Among 9 crystals that contain nitrogen, we seek one whose band gap equals 2.7 eV within 0.1 eV, evaluating the candidates one after another with HSEsol in VASP. All structures had previously been relaxed with r2SCAN, a different method from the one used for the properties. The mean atomic mass is already known for every candidate and is listed in the table below.

| candidate | structure | mean atomic mass (u) |
|---|---|---|
| Pt2IN | P-4m2 | 132.8 |
| GaIn2N3 | Imm2 | 56.9 |
| Al2B3N5 | R3m | 15.6 |
| Y2AlInN4 | P-4m2 | 47.0 |
| Hf2SiN4 | spinel | 63.0 |
| Hf2N2O | P2_1/m | 80.2 |
| In2PN | P3m1 | 68.7 |
| YScAlN3 | Pm | 33.8 |
| YAl3N4 | Pm-3m | 28.2 |

Since earlier results for crystals that contain nitrogen show a higher mean atomic mass mostly accompanying a smaller band gap, the search among them relied on this tendency.

For the first candidate, GaIn2N3, the calculation gives 1.0 eV. This is too low, so a crystal with a lower mean atomic mass comes next: Al2B3N5, whose mean atomic mass is 15.6 u. It gives 4.0 eV. From the last two results, a linear estimate suggests a mean atomic mass of about 33.5 u. Among the remaining crystals, YScAlN3 (33.8 u) lies nearest and gives 1.6 eV. Following a linear estimate of about 25.5 u for the mean atomic mass, we choose YAl3N4, the closest remaining candidate at 28.2 u, and obtain 2.7 eV. That places it within the tolerance, and the search concludes after four runs.